At which pressure does the minimum direct gap of WMoTe3Se (P3m1) reach 0.801 eV, within 0.007 eV? Calculations with rev-vdW-DF2 in VASP answer this. The choice is limited to 0, 1, 2 and 3 GPa, since runs are possible only there.

The first result, at 0 GPa, is 0.704 eV.

Too low at the end of the range: the first run leaves only one side to search. Running 1 GPa next gives 0.747 eV.

By a straight line through the last two points the target lies at about 2.3 GPa. The run at 2 GPa, nearest to it, gives 0.782 eV.

The last two runs, joined by a straight line, point to about 2.5 GPa. At 3 GPa, the nearest available setting, the value is 0.818 eV.

Between 2 GPa and 3 GPa no further setting exists, although the target of 0.801 eV falls between their results. Neither is close enough. 3 GPa comes closest, at 0.818 eV, and a straight line through both results reaches the target at roughly 2.5 GPa.